Finding the biaxial strain in the (001) plane that gives CsPbBr3 (cubic perovskite) a target band gap

The goal is a band gap of 2.05 eV, within 0.01 eV, for CsPbBr3 (cubic perovskite), and the setting we vary is the biaxial strain in the (001) plane. All runs use G0W0@PBE in ABINIT. The geometries were taken from an earlier relaxation with LDA. Because runs can only be done at -0.75, 0, +0.75 and +1.5 %, the question has to be settled at one of these settings.

A first run at 0 % comes out at 2.19 eV.

The value is too high, and one run cannot show which direction helps, so we add a run at +1.5 %, giving 2.29 eV.

Since the last step took us further from the target, the next run is at −0.75 %, on the opposite side, and gives 2.05 eV.

This lies within the tolerance of the target, so the search ends here, after three runs.

Below, each run mentioned in the text appears once, in the same order as it was made.

```
strain (%)	band gap (eV)
0	2.19
1.5	2.29
-0.75	2.05
```